The aim was to find the pressure at which the lattice parameter a of ZrCl4 (P2/c) reached 5.99 Å, within 0.02 Å. This was done with PBE+D3(BJ) calculations in GPAW. Only the settings 0, 1.5, 3 and 6 GPa were available for the runs.

At 0 GPa, the first run gave 6.30 Å.

At this stage the result was too high. It is known that pressure usually shortens the lattice parameters, so the search moved to 1.5 GPa. There the value was 6.11 Å.

A straight line through the last two runs reached the target at about 2.4 GPa. The nearest available setting was 3 GPa, which gave 5.99 Å.

That value was close enough to 5.99 Å, and no further runs were made. In total the search took three runs.